## In-plane stress of MoS2 (R3m) as a function of biaxial strain in the (0001) plane

Calculations with PBE+D3(BJ) in VASP 6.6.1 locate the biaxial strain in the (0001) plane that brings the in-plane stress of MoS2 (R3m) to 4.08 GPa, within 0.40 GPa. Results are available solely for -1.5, -0.75, +0.75 and +1.5 %.

A first calculation at −1.5 % yields −4.47 GPa. With the current value too low, the search moves to +0.75 %, because more stretching needs more tensile stress. This setting gives 2.07 GPa. By a straight line through the two latest runs, the target lies at about +1.44 %, so +1.5 % is next, giving 4.04 GPa. This is within the tolerance of the target, and the search ends.